Among 9 films with (110) faces, I wanted to find one with a band gap of 0.97 eV, allowing 0.10 eV. Rather than calculating all of them, I computed the band gap with PBE in GPAW for one candidate after another. Earlier calculations provide the mean nearest-neighbour distance of every candidate, and I collect them here.

```
candidate,crystal structure,film,mean nearest-neighbour distance (Å)
Ta2CoMo(110),Heusler,8.9 Å,2.634
Ta2Al3Ru5(110),–,"11 Å, Ta at the surface",2.595
ScAlN2(110),P4/mmm,4.3 Å,2.055
W2MoSi6(110),C2/m,8.5 Å,2.529
Si3GeC2(110),C222_1,13.7 Å,2.014
Li2LuIn(110),Heusler,9.6 Å,2.909
BN(110),zinc blende,11.5 Å,1.534
Tl2AsP(110),–,"9 Å, P at the surface",2.660
MgSe(110),zinc blende,4.2 Å,2.511
```

My choice is guided by earlier results for films with (110) faces, in which those with a larger mean nearest-neighbour distance mostly show a smaller band gap.

For BN(110), the first candidate, I obtain 2.48 eV. As the value is too high, I went on to ScAlN2(110), whose mean nearest-neighbour distance of 2.055 Å is larger. The calculation gives 1.03 eV. With this, I have found the crystal sought. The search took two runs.